### Searching crystals that contain zinc for a wanted effective electron mass

Our task is to find, among 12 crystals that contain zinc, a crystal whose effective electron mass is 0.23 mₑ, within 0.02 mₑ. We use PBE in VASP and calculate one candidate after another.

From earlier calculations we already know the band gap of each candidate. Here they are:

| candidate | band gap (eV) |
|---|---|
| CaZnCd2O4 (P1) | 0.745 |
| Zn2CdHgS4 (Cm) | 0.809 |
| Zn6AlGa3O12 (Pm) | 1.038 |
| Zn8Te3Se2S3 (Pm) | 0.837 |
| ZnSiO3 (Ibam) | 3.407 |
| Zn4TeSe3 (P-43m) | 0.945 |
| SrYTaZnO6 (F-43m) | 2.507 |
| ZnSiO3 (Pmn2_1) | 2.626 |
| Zn4SnTeSe4 (R3m) | 0.660 |
| Zn4CdTe4S (Imm2) | 0.882 |
| MgZnSnO4 (Imma) | 0.849 |
| Mg3ZnTeS3 (Amm2) | 1.642 |

We can use a trend seen in earlier results for crystals that contain zinc. Those with a larger band gap mostly have a larger effective electron mass, which tells us where to look.

First we calculate Zn8Te3Se2S3 and get an effective electron mass of 0.11 mₑ. To bring the value up, we go to a crystal with a larger band gap: Mg3ZnTeS3, at 1.642 eV. This gives 0.22 mₑ. Mg3ZnTeS3 meets the target with 0.22 mₑ, after two runs.